Search for a given formation energy among crystals that contain barium

Among 15 crystals that contain barium, one is sought whose formation energy equals −3.223 eV/atom, to within 0.100 eV/atom. Candidates are calculated one after another with PBEsol, using Quantum ESPRESSO.

The table below lists the mean nearest-neighbour distance of every candidate, taken from earlier calculations.

| candidate | structure | mean nearest-neighbour distance (Å) |
|---|---|---|
| BaLi4P2 | I4_1/amd | 2.50 |
| BaSrRu2O6 | Imm2 | 2.10 |
| BaLaCd4 | F-43m | 3.20 |
| BaFe2AsP | I4mm | 2.43 |
| Ba2TlPCl2 | P-6m2 | 3.17 |
| Ba2CuTe3 | P-6 | 2.78 |
| Ba2SrTi3O9 | Cmm2 | 2.08 |
| Ba2SO | P4/mmm | 3.01 |
| Ba2LaTaO6 | C2/m | 2.17 |
| Ba2ZnHgO4 | P4/mmm | 2.16 |
| BaSrTiSnO6 | Pmmm | 2.15 |
| BaZr3O6 | R32 | 2.11 |
| Ba2CuIO2 | R-3m | 2.35 |
| BaTe | rock salt | 3.47 |
| BaAgP | P6_3/mmc | 2.83 |

For crystals that contain barium, the mean nearest-neighbour distance and the formation energy have been found to rise together in most cases, which informs the selection of the next candidate.

The first calculation concerns Ba2SO and yields a formation energy of −2.153 eV/atom. This result is too high, so a crystal with a smaller mean nearest-neighbour distance is taken next: BaLi4P2, whose mean nearest-neighbour distance is 2.50 Å. It gives −0.684 eV/atom. The calculation for BaLi4P2 departs from the target rather than approaching it. This indicates that other factors besides the mean nearest-neighbour distance play a part. The search goes on. Since the value exceeds the target, the search turns to a crystal with a smaller mean nearest-neighbour distance, namely Ba2SrTi3O9 (2.08 Å). The result is −3.240 eV/atom. Accordingly, this is the crystal sought, and no further candidates need to be examined.